### TaWMo2Se8 (P-6m2): solving for the biaxial strain in the (0001) plane that yields a given mean nearest-neighbour distance

At what biaxial strain in the (0001) plane does TaWMo2Se8 (P-6m2) reach a mean nearest-neighbour distance of 2.555 Å, to within 0.001 Å? To find out, we run GFN1-xTB calculations in tblite at several settings. The settings available for a run are -2.4, -1.6, -0.8 and 0 %, and nothing in between.

The first run, at −2.4 %, gives 2.544 Å.

We know that stretching a crystal usually moves its atoms apart. With the current value too low, the workflow steps to −0.8 % and obtains 2.554 Å. This is within the tolerance of the target, so the search stops here.